Search over strain along [110] under uniaxial stress for a target minimum direct gap of SiO2 (rutile)

I wanted to find the strain along [110] under uniaxial stress at which the minimum direct gap of SiO2 (rutile) reaches 6.058 eV, within 0.020 eV, using r2SCAN calculations in Quantum ESPRESSO 7.5. The geometries come from a prior relaxation with PBEsol. The available settings are limited to 0, +1.5, +3 and +4.5 %, and I have no runs at any other value.

Starting point: +3 %, result 5.770 eV.

The value is below the target. To find the direction, I tried +1.5 %, which gave 5.914 eV.

The linear estimate from the two latest runs is 0.0 %. Taking the nearest setting, 0 %, I obtained 6.058 eV.

The result lies within the tolerance of the target, so no further runs are needed.